Which of 9 films with (001) faces comes to a density of states near the Fermi level of 2.0 states/eV per atom, within 0.1 states/eV per atom, is found by calculating the candidates one after another with r2SCAN+SOC in the unnamed plane-wave code.

The table below gives the mean nearest-neighbour distance for each candidate, taken from earlier calculations.

| candidate | crystal structure | film | mean nearest-neighbour distance (Å) |
|---|---|---|---|
| Hf2TiCN2(001) | I4/mmm | 6.9 Å | 2.174 |
| HfC(001) | rock salt | 11.6 Å | 2.274 |
| HfTi4N4(001) | I4/m | 8.4 Å | 2.049 |
| CaRu4Sn6(001) | I-42m | 14.7 Å | 2.671 |
| Y(001) | – | 10 Å, Y at the surface | 3.474 |
| InTe(001) | rock salt | 15.7 Å | 3.079 |
| Pt(001) | fcc | 9.9 Å | 2.754 |
| AlAu2(001) | – | 9 Å, Au at the surface | 2.713 |
| Pd(001) | fcc | 17.6 Å | 2.755 |

For films with (001) faces, earlier results suggest a useful rule: where the mean nearest-neighbour distance is larger, the density of states near the Fermi level is mostly higher too. This helps decide which candidate to try.

1. First in line is Pt(001), with a result of 1.6 states/eV per atom.
2. Too low, so we move to a larger mean nearest-neighbour distance. The choice is Pd(001), whose mean nearest-neighbour distance is 2.755 Å, and its result is 2.0 states/eV per atom.

The target of 2.0 states/eV per atom has now been reached closely enough, and this crystal ends the search after two runs.